This section asks one question. What share of Zn replaced by Hg gives MgZnO2 (P-4m2) a volume per atom of 12.660 Å³, within 0.200 Å³? Runs with MACE-MPA-0 in MACE 0.3.16 settle it. The available settings are 0, 33.3, 66.7 and 100 %. No others can be used.

We start at 66.7 %. The result is 14.051 Å³.

This value is too high. With only one run, the direction is open. A second run at 0 % gives 12.258 Å³.

Since the target lies between the results at 0 % and 66.7 %, we choose 33.3 %. This gives 13.099 Å³.

Between the neighbouring settings 0 % and 33.3 %, the result passes the target of 12.660 Å³. Neither result is within the tolerance. The closest value is 12.258 Å³, from 0 %. A straight line between the two points meets the target at about 16 %.